The task: find, among 8 crystals that contain zinc, one with a shear modulus of 18.8 GPa, to within 0.6 GPa. Each candidate is calculated separately with PET-OMat-S in UPET 0.3.1.

We already know the volume per atom of every candidate from earlier calculations. Here they are.

| candidate | structure | volume per atom (Å³) |
|---|---|---|
| MgZn5Se2S4 | P3m1 | 21.8 |
| Mg2ZnTe2S | P3m1 | 29.3 |
| ZnIn2S4 | Aem2 | 25.0 |
| Y2Zn4CoPb4 | Pmm2 | 22.4 |
| La2ZnP2Te | P-6m2 | 33.6 |
| ZnO | wurtzite | 12.4 |
| ZnCo4Pb | P-6m2 | 13.6 |
| MnZnCdSe3 | Imm2 | 26.3 |

Earlier results for crystals that contain zinc show that a larger volume per atom mostly goes with a lower shear modulus. This guides the choice.

First candidate: ZnO. Result: 43.6 GPa. The result is above the target. Next: a crystal with a larger volume per atom, namely Mg2ZnTe2S (29.3 Å³). Result: 13.3 GPa. From a straight line through the two most recent points, a volume per atom of about 26.2 Å³ is expected to meet the target. Among those left, MnZnCdSe3 (26.3 Å³) is nearest, and its result is 17.4 GPa. A straight line through the last two results puts the target at a volume per atom of about 25.3 Å³. Of the remaining candidates, ZnIn2S4 comes nearest (25.0 Å³). It gives 18.7 GPa. This crystal meets the target of 18.8 GPa. The search ends after four runs.